Which pressure gives TaNbC2 (R-3m) a lattice parameter c of 15.377 Å? We accept results within 0.004 Å. The calculations use the unnamed code with PBEsol. We can only run the calculation at 0, 1.5, 3 and 6 GPa. No other settings are available.

Our first calculation is at 0 GPa. It yields 15.400 Å. So far the result is too high. Because pressure usually shortens the lattice parameters, the next setting is 3 GPa. It gives 15.354 Å. The linear estimate from the last two runs is about 1.5 GPa. The closest setting we can use is 1.5 GPa. There the result is 15.377 Å. It is within the tolerance. So three runs were enough to reach the target.

The next table gives every run from this text, from first to last.

| pressure (GPa) | c (Å) |
|---|---|
| 0 | 15.400 |
| 3 | 15.354 |
| 1.5 | 15.377 |